At which biaxial strain in the (110) plane does the strain normal to the plane of Ba2NbFeO6 (P4/mmm) come to -0.4 %? The tolerance is 0.1 %. To answer this, I ran PBEsol calculations in GPAW. The set of possible settings is -1.6, -0.8, +0.8 and +1.6 %, and no others can be run.

A first run is made at -1.6 %. It gives 1.0 %. So far the result is too high. Since a crystal that is stretched in a plane usually gets thinner across it, the next setting should be -0.8 %. The run with -0.8 % gives 0.5 %. A straight line through the last two runs reaches the target at about +0.64 %. The nearest available setting is +0.8 %. It gives -0.5 %. This is within the tolerance. The search is complete.